**On the choice of biaxial strain in the (001) plane for a given minimum direct gap of Rb2K3Cl5 (C2/m)**

The aim is to find the biaxial strain in the (001) plane at which the minimum direct gap of Rb2K3Cl5 (C2/m) reaches 7.35 eV, within 0.01 eV. This is determined by a series of PBE0@PBE calculations in GPAW. Structural relaxation was carried out beforehand with a different method, PBEsol. Within this study, a crystal can be evaluated at -2, -1, 0, +1 and +2 % only.

The search begins at 0 %, where the result is 7.41 eV.

This is above the target, and a single run does not show in which direction to move. A second run is therefore made at +2 %, giving 7.28 eV.

Drawing a straight line through the two most recent points, one expects the target at roughly +0.9 %. The run at +1 %, the nearest available setting, gives 7.36 eV.

The result at +1 %, 7.36 eV, is sufficiently close to 7.35 eV. In total, three runs were needed.